Finding a suitable maximum zone-centre phonon frequency without LO shift among crystals of four elements

This page records a search among 9 crystals of four elements for a maximum zone-centre phonon frequency without LO shift of 218 cm⁻¹ (tolerance 30 cm⁻¹). Each candidate was calculated individually with PET-OMAD-S as implemented in UPET 0.3.1.

For every candidate, the mean atomic mass is known beforehand and given below.

```
candidate	structure	mean atomic mass (u)
Hf2TiMoSi4	Pmmm	76.6
Cd2Sn2TeSe3	P4/mmm	103.3
Li2TaSbO6	P4/m	41.3
Be3CdSe3S	R3m	51.1
CdHgW2O8	P2	67.4
Cs2Sn2Br3Cl3	P-4m2	84.9
CaTi2SnS6	P4/mmm	44.7
HfTiSi4N8	Pm	32.2
WMoSiC	Pmm2	80.0
```

For crystals of four elements, earlier results indicate that the maximum zone-centre phonon frequency without LO shift is mostly lower where the mean atomic mass is higher. The choice of candidates follows this tendency.

Starting with Hf2TiMoSi4, the result is 382 cm⁻¹. As the result exceeds the target, the search moves to a higher mean atomic mass. The next candidate, Cs2Sn2Br3Cl3 (84.9 u), yields 200 cm⁻¹. Since the value is within the tolerance, this crystal is identified as the one sought, and no further candidates need to be examined.